Calculations with PBEsol in GPAW were performed for one candidate at a time, in order to identify among 12 crystals of space group Pmmm that contain silicon one whose density of states near the Fermi level is 0.626 states/eV per atom, within 0.010 states/eV per atom.

The candidates are listed below together with their volume per atom, as determined in earlier calculations.

\begin{tabular}{lr}
\hline
candidate & volume per atom (Å³) \\
\hline
KLaSi4 & 24.4 \\
HfTiV2Si4 & 14.2 \\
TiVSi2 & 13.4 \\
HfTaV2Si4 & 14.6 \\
ZrNbMo2Si4 & 15.3 \\
CsLaSi4 & 27.1 \\
NaLaSi4 & 20.8 \\
ZrWSi2 & 15.7 \\
VWSi2 & 13.5 \\
ZrTaV2Si4 & 14.7 \\
RbLaSi4 & 26.0 \\
HfTiSiGe & 16.4 \\
\hline
\end{tabular}

The selection was guided by earlier results for crystals of space group Pmmm that contain silicon, in which a larger volume per atom is mostly accompanied by a lower density of states near the Fermi level. The search was begun with KLaSi4, for which 0.329 states/eV per atom was obtained. This result is too low, so a candidate with a smaller volume per atom was taken next: VWSi2, with a volume per atom of 13.5 Å³. It gave 0.671 states/eV per atom. A straight line through the last two results places the target at a volume per atom of about 14.9 Å³. Of the remaining candidates, ZrTaV2Si4 comes nearest (14.7 Å³), and it gave 0.622 states/eV per atom. The result matches the target of 0.626 states/eV per atom, and the search among the crystals was ended.